Selecting crystals of space group R32 that contain oxygen by their band gap

Among 12 crystals of space group R32 that contain oxygen, we searched for one with a band gap of 5.7 eV to within 0.2 eV. Each candidate was calculated in turn with r2SCAN as implemented in VASP. Structural relaxation was carried out earlier with a separate method, PBE.

The table below gives the known mean atomic mass for each candidate.

```
candidate    mean atomic mass (u)
Sr2Au3Sb3O8                 78.71
LuAl2FeO6                   38.08
LaAl2BiO6                   49.78
YAl2InO6                    35.37
Ca2Au3Sb3O8                 72.77
SnO2                        50.24
MgSiO3                      20.08
ScInO3                      41.55
ScGaO3                      32.54
ScAlO3                      23.99
KLiNb2O6                    32.78
Ti2NbPbO6                   49.18
```

In earlier results for crystals of space group R32 that contain oxygen, crystals whose mean atomic mass is higher mostly have a smaller band gap. We rely on this trend when selecting candidates.

For the first candidate, SnO2, the band gap came out as 2.6 eV. To raise the result, the next candidate needed a lower mean atomic mass. MgSiO3, with 20.08 u, gave 5.7 eV. It is therefore the crystal that was looked for. The search required two runs.